Here 9 crystals that contain lithium are checked one at a time for a band gap of 0.8 eV, to within 0.1 eV, using rVV10 in Quantum ESPRESSO 7.5. The geometries used here had been relaxed with PBEsol first. The table below gives the mean atomic mass of each candidate, which is known beforehand.

```
candidate,structure,mean atomic mass (u)
LiZnPS4,I-4,33.08
LiBePS4,I-4,25.02
LiCuBrCl,P3m1,46.46
Li2HgSiTeSe3,Cc,75.88
LiBi2,Cmcm,141.63
LiCdPS4,I-4,39.79
Na2LiCuSe2,P-6m2,45.73
LiSrH3,cubic perovskite,19.52
Li2HgSiTeSe3,Cm,75.88
```

For crystals that contain lithium, the mean atomic mass and the band gap have mostly moved in opposite directions in earlier results. So we pick candidates with that in mind. The search opens with LiBePS4, whose band gap is 2.7 eV. Since the result is too high, we turn to Li2HgSiTeSe3 (Cm), which has a higher mean atomic mass (75.88 u). It gives 0.8 eV. This crystal meets the target, and we stop.